My question here is simple: what pressure brings the density of MgZnO2 (P-6m2) to 4.63 g/cm³, give or take 0.01 g/cm³? To find out, I ran rigid-ion Morse calculations in LAMMPS. The settings available to me were limited to 0, 1.5, 3 and 4.5 GPa.

The first calculation, at 3 GPa, comes out at 4.68 g/cm³.

So far the value was too high. It is well established that pressure raises the density, so the next setting to try was 1.5 GPa, and it gave 4.63 g/cm³.

This is within the tolerance, so the search is over.